Which of 11 crystals that contain oxygen has a density of 2.8 g/cm³, to within 0.2 g/cm³, is determined by calculating one candidate after another with PBEsol in Quantum ESPRESSO 7.5. The candidates are listed below together with their mean atomic masses, which are known in advance.

```
candidate,mean atomic mass (u)
LaInO3 (Pnma),60.3
ScAlGaBiO6 (R3),44.7
InAgO (C2/m),79.6
GaPO4 (I-4),27.4
MgO (R3m),20.2
Ba4SiGe3O12 (P1),49.4
Li2IrReO6 (R3),48.8
ScAl2BiO6 (R3),40.4
Ag4I2O (I4/mmm),100.2
La2FeBiO6 (R-3),63.9
TiSn3O8 (P3m1),44.3
```

For crystals that contain oxygen, a higher mean atomic mass has been found in earlier results to go mostly with a higher density, and the selection was guided accordingly.

A first calculation is performed for InAgO and yields a density of 7.4 g/cm³. As the value exceeds the target, a candidate with a lower mean atomic mass is chosen, namely GaPO4 (27.4 u), which yields 3.1 g/cm³. A linear estimate from the two most recent results points to a mean atomic mass of about 23.8 u. The nearest remaining candidate is MgO, with 20.2 u, for which 2.8 g/cm³ is obtained. As this value lies within the tolerance of the target, the search among the crystals was concluded with this candidate.